The task is to find the strain along [0001] under uniaxial stress at which NbPt6Mo (P-6m2) has a density of states near the Fermi level of 0.654 states/eV per atom, within 0.004 states/eV per atom. The runs use optB88-vdW in VASP 6.6.1. At settings other than -2, -1, 0, +1 and +2 %, no runs are possible.

At +1 %, the first run gives 0.581 states/eV per atom. Too low so far. A second run at -1 %, needed to see the direction, gives 0.622 states/eV per atom.

Next comes -2 %, the available setting nearest to -2.6 %, where a straight line through the last two runs reaches the target. It gives 0.653 states/eV per atom. The search therefore ends here, after three runs, with a result close enough to 0.654 states/eV per atom.